Calculations with PBE, performed in VASP 6.6.1, are used to determine the biaxial strain in the (001) plane at which the mean nearest-neighbour distance of TiTaNbCo9 (P4mm) equals 2.541 Å to within 0.001 Å. Calculations are available only at the following settings: -2, -1, 0, +1 and +2 %.

At -1 %, the initial calculation yields 2.528 Å. So far the value is too low. It is known that stretching a crystal usually moves its atoms apart. The search therefore moves to +1 %, and the result is 2.543 Å.

Between -1 % and +1 % the target must be crossed. The next calculation is accordingly placed at 0 % and gives 2.541 Å. This agrees with the target of 2.541 Å within the tolerance, and the search ends after three runs.